For 11 crystals that contain aluminium, the task is to find one whose band gap equals 2.75 eV within 0.10 eV, by calculating the band gap of single candidates in Quantum ESPRESSO with PBE. The mean atomic mass of each candidate is already known and is listed below.

```
candidate      structure  mean atomic mass (u)
Al3Ga2InP6            Cm                  43.4
Al5GaN6               Cm                  24.1
MgAlInO4             R3m                  32.9
ScAl3N4            Pm-3m                  22.7
Al3BN4                Cm                  18.5
TiAl                R-3m                  37.4
CaAl8InCo2          Cmmm                  40.7
AlIn4B3Sb4As4       Imm2                  81.6
AlGaO3          P6_3/mmc                  28.9
AlGaO3              R-3c                  28.9
Ti3AlGe2        P6_3/mmc                  52.6
```

Earlier results for crystals that contain aluminium show that those with a higher mean atomic mass mostly have a smaller band gap. This is used to guide the choice of candidates. A first calculation for Al5GaN6 gave a band gap of 3.55 eV. Since the value was above the target, MgAlInO4 was tried next, with a higher mean atomic mass of 32.9 u. The result was 2.51 eV. Being below the target, the result points to a lower mean atomic mass. For AlGaO3 (P6_3/mmc) (mean atomic mass 28.9 u), the calculation gave 2.68 eV. The value falls within the tolerance, so the search was stopped at this crystal.